# Finding the pressure that gives Cs2Ni3P2I2 (Fmm2) a chosen minimum direct gap

The aim was to find the pressure that brings the minimum direct gap of Cs2Ni3P2I2 (Fmm2) to 1.34 eV, within 0.01 eV. I calculated it with PBEsol in GPAW. Calculations are possible at 0, 0.5, 1 and 2 GPa only, and at no other setting.

The first run, at 0 GPa, gives 1.37 eV. My first run used a setting at one end of the range, and its value came out too high. That leaves only the settings on one side, so I ran 0.5 GPa next. It gives 1.34 eV. With this result the search is finished, after two runs in total.